**Adjusting biaxial strain in the (001) plane to reach a target band gap in Sr2P2CCl2 (C2/m)**

Goal: find the biaxial strain in the (001) plane at which the band gap of Sr2P2CCl2 (C2/m) equals 2.833 eV to within 0.005 eV. Method: PBE0@PBE calculations in GPAW. All structures had first been relaxed with PBE. The properties were then calculated with another method. The available settings are -3, -2, -1 and 0 %. Values between them cannot be run.

Starting at -2 %, the calculation gives 2.874 eV. Too high. A single run does not say which way to change the setting, so the next run is at 0 %. It gives 2.940 eV. A linear estimate from the last two runs puts the target near -3.2 %. We use the closest available setting, -3 %. It gives 2.834 eV. This is within the tolerance, so the search ends.